## A search of crystals that contain oxygen for a specified band gap

From 10 crystals that contain oxygen, a crystal is to be identified whose band gap is 0.933 eV, within 0.090 eV. The band gap is obtained one candidate at a time from WC calculations in GPAW. Before these calculations, the structures were relaxed with PBE. The table below lists the mean atomic mass of each candidate, which is already known.

```
candidate           mean atomic mass (u)
TlFeO3 (R-3c)                       61.6
ZrSiO4 (F222)                       30.6
Sr2LaNbO6 (P4/mmm)                  50.3
SnO2 (Pbcn)                         50.2
TiSi2SnO8 (Pmmm)                    29.2
Ba2Ti2SO5 (Pmm2)                    48.2
Bi4TeSeO4 (C2/m)                   110.6
HfIn2GeO7 (Cm)                      53.9
Ca4BiPO (I4mm)                      59.5
K2TaNbO6 (P4mm)                     44.8
```

Among crystals that contain oxygen, the band gap has in earlier results mostly fallen as the mean atomic mass rises, and the search is guided accordingly.

The first crystal calculated is Bi4TeSeO4, with a result of 0.000 eV. Since the value is too low, a candidate with a lower mean atomic mass is chosen, namely TlFeO3 (61.6 u). The calculation gives 0.000 eV. As the value falls short of the target, the next candidate should have a lower mean atomic mass. This is Ba2Ti2SO5, at 48.2 u, which gives 1.268 eV. The last two results suggest, by a linear estimate, a mean atomic mass of about 51.7 u. Sr2LaNbO6 is closest among those left, at 50.3 u. It yields 0.000 eV. The value is too low. Taking SnO2 next, whose mean atomic mass is 50.2 u and thus lower, gives 0.882 eV. As this agrees with the target value of 0.933 eV within the tolerance, this crystal is the one sought.